Screening crystals of space group P6_3mc by mean nearest-neighbour distance

From 14 crystals of space group P6_3mc, find one with a mean nearest-neighbour distance of 2.52 Å, to within 0.04 Å. Candidates are calculated singly with LDA in GPAW 26.7.0. The mean atomic mass of each candidate is already known:

| candidate | mean atomic mass (u) |
|---|---|
| ZrS2 | 52 |
| ReTeS | 115 |
| ScAuGe | 105 |
| LuAuGe | 148 |
| SiC | 20 |
| HgS | 116 |
| Ga4SbAs3 | 78 |
| GaInTe2 | 110 |
| TiGeO4 | 31 |
| NbSiC2 | 36 |
| ReSeS | 99 |
| Ga3As2P | 65 |
| AgCSN | 41 |
| WC | 98 |

Guide for the choice: in earlier results for crystals of space group P6_3mc, the mean nearest-neighbour distance is mostly larger where the mean atomic mass is higher.

First comes WC. Its mean nearest-neighbour distance is 2.04 Å. Too low. Next is LuAuGe, chosen for its higher mean atomic mass of 148 u, and it gives 2.69 Å. Above the target: a lower mean atomic mass is needed, and HgS, at 116 u, gives 2.52 Å. That matches the target of 2.52 Å, and the search stops after three runs.